We seek, among 8 crystals of space group R3m, one whose elastic constant C13 is 41.7 GPa within 1.0 GPa, calculating the elastic constant C13 of one candidate at a time with PET-OMat-S+D3(BJ) in UPET.

The table lists the mean nearest-neighbour distance of each candidate as obtained in earlier calculations.

| candidate | mean nearest-neighbour distance (Å) |
|---|---|
| Zn3BeSeS3 | 2.21 |
| Al6GaSbAs6 | 2.47 |
| Zn3HgSeS3 | 2.38 |
| Ga2TeS | 2.48 |
| AlIn3Sb3As | 2.64 |
| Ga4Se3S | 2.44 |
| Cd3HgTe3S | 2.67 |
| InSe | 2.66 |

The choice is guided by earlier results for crystals of space group R3m, in which those with a larger mean nearest-neighbour distance mostly have a lower elastic constant C13.

1. Starting with Ga2TeS, the elastic constant C13 comes out as 9.7 GPa.
2. Since the last result is too low, the next candidate has a smaller mean nearest-neighbour distance: Zn3BeSeS3, at 2.21 Å, giving 44.3 GPa.
3. Above the target, so the choice moves to a larger mean nearest-neighbour distance. Zn3HgSeS3 (2.38 Å) gives 41.5 GPa.

Zn3HgSeS3 meets the target with 41.5 GPa, after three runs.